For Sc2O3 (R-3c), the question is which pressure yields a lattice parameter c of 14.18 Å within 0.01 Å. Calculations with MACE-MPA-0, carried out in MACE, provide the answer. Calculations are available only at the following settings: 0, 2, 4 and 6 GPa.

At 2 GPa, the initial run returns 14.33 Å. The current value is too high, and the physics offers a clear guide here: pressure usually shortens the lattice parameters. Following this, the search turns to 6 GPa, where the value is 14.18 Å. That result is close enough to the target, so no further runs are needed. In total the search took two runs.